The task is to find the biaxial strain in the (0001) plane at which AlGaInN3 (P3m1) has a density of 5.894 g/cm³, within 0.010 g/cm³, using PBEsol calculations in Quantum ESPRESSO. Runs are possible at -2.4, -1.6, -0.8 and 0 %, and at no other settings.

To begin with, a calculation at 0 % yields 5.678 g/cm³. The result so far is too low, and physics points the way: stretching a crystal usually lowers its density. Moving accordingly to −1.6 % gives 5.818 g/cm³. By a linear estimate from the last two runs, the target lies near −2.47 %. The run at −2.4 %, the nearest setting available, gives 5.890 g/cm³. That meets the target within the tolerance, so no further runs are needed.